## Among crystals that contain carbon: a crystal with a specified elastic constant C11

This brief searches 13 crystals that contain carbon for an elastic constant C11 of 348.41 GPa within 20.00 GPa. Candidates are calculated one by one with PET-OMat-S in UPET.

The table sets out the formation energy of every candidate, as known from earlier calculations.

```
candidate   structure  formation energy (eV/atom)
Ti2MoCN2         I4mm                       -1.02
ZrVWC2            R3m                       -0.41
Hf3Al2W3C4       P3m1                       -0.49
Hf2TiNb2C5       I4mm                       -0.79
Sc3AlC          Pm-3m                       -0.62
ZrTi2CN2         I4mm                       -1.48
Ta4WCN4          P3m1                       -0.86
NbW4C5         I4/mmm                        0.09
Cr2Mo2CN3        P3m1                       -0.41
Ge5Sn2C           R3m                        0.31
Ge3C              R3m                        0.55
Tl4C3            R-3m                        1.55
Nb2Cr2SiC3       P3m1                       -0.20
```

Earlier results suggest that, within crystals that contain carbon, the elastic constant C11 is mostly lower where the formation energy is higher. This informs the next choice.

The first candidate is ZrVWC2, with an elastic constant C11 of 393.00 GPa. The last result is too high, so a crystal with a higher formation energy comes next: Nb2Cr2SiC3, at -0.20 eV/atom. It gives 338.60 GPa. The search ends with Nb2Cr2SiC3: 338.60 GPa, within tolerance, after two runs.